The question is which of 12 crystals that contain chlorine has a band gap of 1.731 eV, within 0.200 eV. I calculate the band gap with PBEsol in Quantum ESPRESSO, one candidate at a time. We already have the formation energy for every candidate from earlier calculations. They are:

```
candidate,formation energy (eV/atom)
Tl2BrCl (Imma),-0.930
Ba2SrPbI2Cl2F4 (Pm),-2.782
BaSrCl2F2 (R-3m),-3.049
Li6PClO5 (F-43m),-2.247
Cd2AsCl (R3m),-0.344
CsVCl3 (P6_3/mmc),-1.601
CsSrCl3 (Cmcm),-2.362
LaYCl6 (P-6),-2.440
Cs2LiInCl6 (R-3m),-1.744
CsCl (rock salt),-2.029
Mg4AsNCl2 (I-4m2),-1.008
CsAu2Cl3 (Cmcm),-0.687
```

I let earlier results for crystals that contain chlorine guide the choice. In those, the band gap is mostly smaller where the formation energy is higher. For Li6PClO5, the first candidate, the band gap comes out at 5.485 eV. The value is too high. Next is CsAu2Cl3, with a higher formation energy of −0.687 eV/atom, and it gives 1.635 eV. This lies within the tolerance, so the search ends with this crystal after two runs.